The aim is to find which of 14 crystals of space group Amm2 has a minimum direct gap of 0.8 eV, within 0.1 eV. The minimum direct gap is calculated with PBE in VASP, one candidate at a time.

Values of the volume per atom for the candidates are known from earlier calculations and are collected below.

| candidate | volume per atom (Å³) |
|---|---|
| Sr2NbInO6 | 14.415 |
| Ba3HfTi2O9 | 13.700 |
| Li8TiGeO8 | 10.018 |
| Zn3CdSe4 | 25.139 |
| SnPN3 | 14.078 |
| Mg2ZnCdO4 | 13.971 |
| CsLiTa2O6 | 13.680 |
| CaZn3Te4 | 34.792 |
| Ba2ScNbO6 | 14.626 |
| Zr2HfTiO8 | 11.163 |
| Al4As3P | 22.836 |
| ZrHfPb2O6 | 14.780 |
| Ca3Ti2SnO9 | 15.305 |
| RbLiTa2O6 | 13.113 |

The choice is guided by earlier results for crystals of space group Amm2, in which a larger volume per atom was mostly accompanied by a smaller minimum direct gap.

The calculation for Al4As3P, the first candidate, gives 1.4 eV. Since the result is above the target, a crystal with a larger volume per atom is chosen next. This is Zn3CdSe4, whose volume per atom is 25.139 Å³, and its result is 0.8 eV. This crystal meets the target of 0.8 eV within the tolerance, and the search ends after two runs.